### Matching a target change in volume per atom within point defects in crystals that contain arsenic

To find a change in volume per atom of 2.70 % within 0.20 % among 10 point defects in crystals that contain arsenic, candidates are calculated one at a time with PBE in VASP 6.6.1.

The table lists the distance to the site's neighbours of each candidate from previous calculations.

| candidate | crystal structure | defect | mean distance to neighbours (Å) |
|---|---|---|---|
| Al4GaSb2As3 | R3m | Sn-doped, cell of 30 atoms | 2.79 |
| In7Sb5As2 | R3m | 4.76% Pb | 2.93 |
| Al4SbAs3 | R3m | P-doped, cell of 32 atoms | 2.44 |
| Ga6BiAs5 | Cm | Ge-doped, cell of 36 atoms | 2.52 |
| Zr2Fe2AsI | R3m | Pb-doped, cell of 24 atoms | 2.87 |
| Ga2AsP | Cm | 12.5% S | 2.49 |
| InAs | zinc blende | Zn-doped, cell of 32 atoms | 2.51 |
| Y4AsClO4 | P2/m | 12.5% N | 2.25 |
| In4Sb3As | P-43m | 12.5% Sn | 2.87 |
| B2SbAs | R3m | Ge-doped, cell of 28 atoms | 2.10 |

Since earlier results for point defects in crystals that contain arsenic show that a larger distance to the site's neighbours mostly goes with a larger change in volume per atom, the choice follows this trend. We start with Ga2AsP with 12.5% S, whose change in volume per atom comes out as 1.34 %. A larger distance to the site's neighbours should raise the result, so Sn-doped Al4GaSb2As3 (2.79 Å) is calculated next, giving 2.43 %. The value falls short of the target, so Pb-doped Zr2Fe2AsI, with a larger distance to the site's neighbours of 2.87 Å, comes next and gives 2.62 %. This crystal matches the target of 2.70 % within tolerance and is the one sought, found after three runs.